Calculations with MACE-MPA-0 in MACE 0.3.16 are used to find the biaxial strain in the (111) plane that gives GaAl3As4 (P-43m) a volume per atom of 22.79 Å³, with a tolerance of 0.03 Å³. Runs are available at -2.25, -1.5, -0.75 and 0 % and at no intermediate or further settings.

The first calculation is done at 0 % and gives 23.48 Å³. So far the result is too high. From physics, stretching a crystal usually gives it more volume. Accordingly, -0.75 % was run next, and it gave 23.25 Å³. A straight line through the last two runs reaches the target at about -2.25 %. The nearest available setting is -2.25 %, which gives 22.78 Å³. Since this is close enough to 22.79 Å³, the search is complete.